This section describes a search among 12 crystals of space group R3m for an elastic constant C12 of 40.83 GPa, within a tolerance of 3.00 GPa. Each candidate was calculated in turn with PET-MAD-S 1.6+D3(BJ) as implemented in UPET.

For each candidate, the mean nearest-neighbour distance is already known from earlier calculations, as listed below.

```
candidate   mean nearest-neighbour distance (Å)
MoS2                                      2.404
Ga3In2As4P                                2.450
ZnSiN2                                    1.771
AlGa3Sb3As                                2.566
ScInN2                                    2.113
ScSbTeSe2                                 2.763
SnPbAsP                                   2.586
SnPbSbP                                   2.642
SnPbBiP                                   2.668
Al3GaSbAs3                                2.470
GaInTe2                                   2.686
Hg4Te3Se                                  2.767
```

In earlier results for crystals of space group R3m, the mean nearest-neighbour distance and the elastic constant C12 mostly move in opposite directions, so that a larger mean nearest-neighbour distance goes with a lower elastic constant C12. We use this to pick candidates.

We started with SnPbSbP, which gives 20.63 GPa. This is too low, so the next candidate should have a smaller mean nearest-neighbour distance. We chose Al3GaSbAs3, with a mean nearest-neighbour distance of 2.470 Å, which gives 40.07 GPa. This crystal satisfies the target of 40.83 GPa, which ends the search.